We search 12 crystals of three elements for one with an effective hole mass of 0.464 mₑ, give or take 0.080 mₑ, running v2-sregTM in VASP for one candidate at a time. We take structures that were relaxed beforehand with r2SCAN, not with the method of these calculations.

Below, the table gives each candidate with its minimum direct gap from earlier calculations.

| candidate | minimum direct gap (eV) |
|---|---|
| Al5SbAs4 (Imm2) | 1.1 |
| ZrPdGe (half-Heusler) | 1.3 |
| TiPdGe (half-Heusler) | 1.5 |
| YGaO3 (R3c) | 4.3 |
| Zn2TeSe (P3m1) | 0.9 |
| HfPdGe (half-Heusler) | 1.5 |
| Ta2MoO8 (Cmm2) | 1.7 |
| V2MoO8 (Cmm2) | 1.4 |
| HfSnO3 (R3m) | 2.8 |
| Ga5SbAs4 (Imm2) | 0.5 |
| HfGeO3 (R3m) | 3.7 |
| Nb2MoO8 (Cmm2) | 1.8 |

The choice follows a trend from earlier results: in crystals of three elements, the minimum direct gap and effective hole mass mostly rise together, so a larger minimum direct gap points to a larger effective hole mass.

We start with Ga5SbAs4 and get 0.107 mₑ. Since the value is too low, we try Zn2TeSe, which has a larger minimum direct gap (0.9 eV). Result: 0.274 mₑ. We fit a straight line to the last two results and find a minimum direct gap of about 1.4 eV. Among the rest, V2MoO8 (1.4 eV) is nearest. It gives 1.958 mₑ. The linear estimate from the last two results points to a minimum direct gap near 1.0 eV. The closest remaining candidate is Al5SbAs4, at 1.1 eV. Result: 0.356 mₑ. Linear estimate: a minimum direct gap of about 1.1 eV. Nearest remaining candidate: ZrPdGe (1.3 eV). Result: 0.514 mₑ. That settles it. This crystal is the one sought, found after five runs.